We want to find the biaxial strain in the (001) plane at which Si2N2O (Cmc2_1) has a density of 2.96 g/cm³, give or take 0.01 g/cm³. To find it, we run LDA in Quantum ESPRESSO 7.5. We can only run the calculation at a fixed set of settings, namely -3, -2, -1 and 0 %.

So first we try 0 %. That gives 2.83 g/cm³. The value so far is too low. We know that stretching a crystal usually lowers its density, so the next setting should lie on the side that corrects this. That points to −2 %, which gives 2.94 g/cm³. That went the right way without reaching the target. Going further, to −3 %, gives 3.00 g/cm³. Between −3 % and −2 % there is no other setting to try, and the target of 2.96 g/cm³ lies between their results. Neither is within the tolerance. The best we have is −2 %, with 2.94 g/cm³. A straight-line interpolation suggests the target would sit near −2.3 %.